### The Debye temperature across crystals that contain lithium and the search for a desired value

Which of 14 crystals that contain lithium attains a Debye temperature of 226.8 K, within a tolerance of 10.0 K? Candidates are calculated in turn, at the PET-OMat-S level in UPET 0.3.1. The following table lists the known mean atomic mass of all candidates.

```
candidate      structure  mean atomic mass (u)
NaLi6Sc             R-3m                    14
LiAlS2              R-3m                    25
CaLiAs             P-6m2                    41
Li2InBS4             I-4                    33
LiAgPtH2            C2/c                    62
Li12CrMoN8         P-4m2                    16
Li2AlGaSe4            Pc                    53
LiAsSe2             R-3m                    60
Li2LaPb          Heusler                    90
Li4MgBi3          I4/mmm                    85
LiFe3Co3SiGe3        R3m                    54
LiZrSiP           P4/nmm                    39
Li2TiWO6              R3                    34
Li2HfWO6              R3                    47
```

Which candidate to try is decided with reference to crystals that contain lithium, for which earlier work shows that a higher mean atomic mass is mostly accompanied by a lower Debye temperature. Starting with Li2HfWO6, one obtains a Debye temperature of 532.0 K. This is too high, so a crystal with a higher mean atomic mass is taken next: Li2LaPb, whose mean atomic mass is 90 u. It gives 225.3 K. This is the crystal that was sought, and the search ends after two runs.